V2O5 (Pmmn): the pressure that gives a chosen band gap

Search over pressure for V2O5 (Pmmn). Target band gap: 2.977 eV within 0.008 eV. Each run is an HSE03 calculation in the unnamed plane-wave code. Relaxation of the structures preceded these runs and used PBE+D3(BJ). The choice is limited to 0, 0.5, 1 and 2 GPa. Runs at other settings are not possible.

At 0 GPa, the first calculation gives 3.026 eV. An extreme setting was used for the first run. The value it gave was too high. The search can only move one way from there. 1 GPa came next. It gave 2.937 eV. The last two points on a straight line give about 0.55 GPa for the target. The run goes to 0.5 GPa, the nearest option, and gives 2.976 eV. This is close enough. The search is complete after three runs.